We wish to identify which of 9 crystals of space group Amm2 that contain tungsten comes within 20.0 cm⁻¹ of a maximum zone-centre phonon frequency without LO shift of 268.8 cm⁻¹. Each candidate is calculated separately in MACE 0.3.16 with MACE-MPA-0. For every candidate the mean atomic mass is already known, as listed in the following table.

<table>
<tr><th>candidate</th><th>mean atomic mass (u)</th></tr>
<tr><td>WSnO5</td><td>54.65</td></tr>
<tr><td>WGeO5</td><td>48.07</td></tr>
<tr><td>Mn3W3B4</td><td>75.96</td></tr>
<tr><td>WPN3</td><td>51.37</td></tr>
<tr><td>Co5IrW2</td><td>106.82</td></tr>
<tr><td>ZrW2MoN2</td><td>97.14</td></tr>
<tr><td>WSiO5</td><td>41.70</td></tr>
<tr><td>PdWMoSi3</td><td>78.41</td></tr>
<tr><td>WPbO5</td><td>67.29</td></tr>
</table>

Earlier results for crystals of space group Amm2 that contain tungsten show that those with a higher mean atomic mass mostly have a lower maximum zone-centre phonon frequency without LO shift. We use this trend to guide our choice.

A first calculation is made for Mn3W3B4. The result is 663.9 cm⁻¹.

The result lies above the target. We therefore turn to Co5IrW2, which has a higher mean atomic mass of 106.82 u, and obtain 264.2 cm⁻¹.

Since the value lies within the tolerance, this is the crystal we set out to find. In total the search required two runs.